At which pressure does the density of CoNiTe2 (P-3m1) reach 9.27 g/cm³, within 0.07 g/cm³? CHGNet 0.3.0 calculations in the chgnet package are used to find out. No settings other than 0, 5, 10 and 20 GPa can be run.

We start at 0 GPa and obtain 8.56 g/cm³.

Because pressure raises the density, a value that is too low points to 10 GPa as the next setting. That run gives 9.27 g/cm³. This meets the target within the tolerance, which ends the search.